Adjusting the strain along [1-100] under uniaxial stress to set the density of WMo3Se8 (P-6m2)

To determine at which strain along [1-100] under uniaxial stress the density of WMo3Se8 (P-6m2) comes to 7.331 g/cm³ (within 0.004 g/cm³), we performed a series of rev-vdW-DF2 calculations with CP2K 2026.2. Runs can be carried out only at -1, -0.5, 0, +0.5 and +1 %, with no intermediate settings.

The first run, at 0 %, gives 7.301 g/cm³.

So far the value is too low. It is known that stretching a crystal usually lowers its density, and the search therefore continues with -0.5 %, for which we obtain 7.323 g/cm³.

Moving in the same direction to -1 %, since the last step had not gone far enough, we find 7.342 g/cm³.

Between the neighbouring settings -1 % and -0.5 %, the result passes through the target of 7.331 g/cm³, yet neither of them lies within the tolerance. The setting -0.5 % comes closest, giving 7.323 g/cm³, and a straight line between the two results reaches the target at about -0.71 %.

A full record of these runs, arranged in the order in which they were performed, is given in the table that follows.

```
strain (%),density (g/cm³)
0,7.301
-0.5,7.323
-1,7.342
```